Among 9 crystals that contain tin, one with a maximum zone-centre phonon frequency without LO shift of 409.5 cm⁻¹ within 10.0 cm⁻¹ is sought. Candidates are calculated one after the other with PET-OMat-S using UPET.

Earlier calculations provide the mean nearest-neighbour distance for every candidate. These values are collected below.

| candidate | mean nearest-neighbour distance (Å) |
|---|---|
| Si4Ge2Sn3C5 (Cm) | 2.0528 |
| Cu3Ag3Sn2 (R3m) | 2.7449 |
| Ti2SiSn (Pmmm) | 2.7505 |
| Cd2SnPb2Te5 (R3m) | 3.1534 |
| GdCo2GeSn (I4mm) | 2.5295 |
| SiSnPb2P4 (I-4) | 2.4654 |
| Li2SnPb (Heusler) | 3.0445 |
| SnPb4Te4Se (Imm2) | 3.1746 |
| CuAgAuSn (Pmmm) | 2.9108 |

For crystals that contain tin, previous results suggest that the mean nearest-neighbour distance and the maximum zone-centre phonon frequency without LO shift tend to move in opposite directions: those with a larger mean nearest-neighbour distance mostly have a lower maximum zone-centre phonon frequency without LO shift. This serves as a guide in the present search.

Starting with Cu3Ag3Sn2, the calculated maximum zone-centre phonon frequency without LO shift is 158.0 cm⁻¹.

The result is below the target, which points to a crystal with a smaller mean nearest-neighbour distance. For GdCo2GeSn, with a mean nearest-neighbour distance of 2.5295 Å, the value obtained is 282.5 cm⁻¹.

To raise the result, a candidate with a smaller mean nearest-neighbour distance is selected, namely SiSnPb2P4 (2.4654 Å). It yields 454.3 cm⁻¹.

The search ends here without success. On the basis of the results so far and the rule that directed the search, the wanted crystal would have a mean nearest-neighbour distance between 2.4654 Å and 2.5295 Å. Among the candidates not yet tried, none lies in this interval. The closest value reached was SiSnPb2P4's, 454.3 cm⁻¹.